# Searching crystals of space group P-4m2 that contain ruthenium for a chosen mean nearest-neighbour distance

Task: pick out, from 12 crystals of space group P-4m2 that contain ruthenium, one with a mean nearest-neighbour distance of 2.554 Å (within 0.020 Å). The mean nearest-neighbour distance comes from PET-OMat-S runs in UPET, one crystal per run. The mean atomic mass of each candidate is known in advance. Here it is.

```
candidate    mean atomic mass (u)
Ti2Al3Ru3                   59.99
Sc2Co3Ru3C2                 59.39
Ce2FeRuSi2                  82.22
Sc2Fe3Ru3C2                 58.47
HfVRu2O8                    46.63
NiPd2RuGe2                  86.31
La2CuRuSb4                 116.18
Sc2Ni3Ru3C2                 59.32
FeNi3PtRu3                  91.28
Nb2Co3Ru3                   83.23
La2FeRuSi2                  81.82
Co2Ni3Ru3                   74.64
```

In crystals of space group P-4m2 that contain ruthenium, mean atomic mass and mean nearest-neighbour distance mostly move together. Those with a higher mean atomic mass tend to have a larger mean nearest-neighbour distance. We choose with this in mind.

Our first choice is HfVRu2O8. The calculation gives 1.980 Å.

That is too low. So we pick a crystal with a higher mean atomic mass: Nb2Co3Ru3, whose mean atomic mass is 83.23 u. It gives 2.651 Å.

Drawing a straight line through the last two results suggests a mean atomic mass of about 77.94 u. Next is Co2Ni3Ru3, which comes nearest with 74.64 u. It returns 2.554 Å.

That is the crystal we wanted. It took three runs.